### Picking one of the crystals of four elements by its minimum direct gap

Here we search among crystals. There are 10 crystals of four elements to choose from. We want a minimum direct gap of 1.46 eV (within 0.05 eV). Each calculation uses VASP with PBE and covers one candidate. The table below lists the formation energy for each candidate. These values come from earlier calculations.

```json
[
  {"candidate": "Mg2Zn5CdS8", "structure": "R3m", "formation energy (eV/atom)": -0.9193},
  {"candidate": "AlGa5As2P4", "structure": "P3m1", "formation energy (eV/atom)": -0.2622},
  {"candidate": "HfSnTe2Se2", "structure": "C2", "formation energy (eV/atom)": -0.4496},
  {"candidate": "AlGa3In2P6", "structure": "Cm", "formation energy (eV/atom)": -0.3755},
  {"candidate": "AlB4SbAs4", "structure": "Cm", "formation energy (eV/atom)": 0.0807},
  {"candidate": "Ba4TiSn3O12", "structure": "Im-3m", "formation energy (eV/atom)": -2.4013},
  {"candidate": "K2Ca2SbAs", "structure": "P4mm", "formation energy (eV/atom)": -0.8214},
  {"candidate": "AlGaTeO6", "structure": "P-42_1m", "formation energy (eV/atom)": -1.8043},
  {"candidate": "HfSn2Pb3O9", "structure": "Cmmm", "formation energy (eV/atom)": -1.7649},
  {"candidate": "Ag2GePbSe4", "structure": "I-4", "formation energy (eV/atom)": -0.2416}
]
```

For crystals of four elements, past results show a trend. When the formation energy is higher, the minimum direct gap is mostly smaller. We let this guide the search. Our first calculation is for HfSnTe2Se2. It gives 0.45 eV. Since the value is too low, a crystal with a lower formation energy is chosen next. This is HfSn2Pb3O9, with -1.7649 eV/atom, and it gives 2.65 eV. A linear estimate from the last two results points to a formation energy near -1.0534 eV/atom. The closest remaining candidate is Mg2Zn5CdS8, with -0.9193 eV/atom. Its result is 1.71 eV. Fit a straight line to the last two points. The target falls at a formation energy of roughly -0.6944 eV/atom. We pick K2Ca2SbAs (-0.8214 eV/atom), the nearest one left. We get 1.43 eV. That is our crystal. In total we made four runs.